At what pressure does the change in volume per atom of WCS (C2/m) reach −1.991 %, within 0.100 %? Calculations with r2SCAN in GPAW 26.7.0 answer this. No setting other than 2.5, 5, 7.5 and 10 GPa is open for a run.

The first calculation is done at 10 GPa. It gives −3.827 %. The search began at the end of the range. That first value was too low. So the remaining settings all lie on one side. Next comes 5 GPa, which gives −2.028 %. This is within the tolerance of the target. The search ends.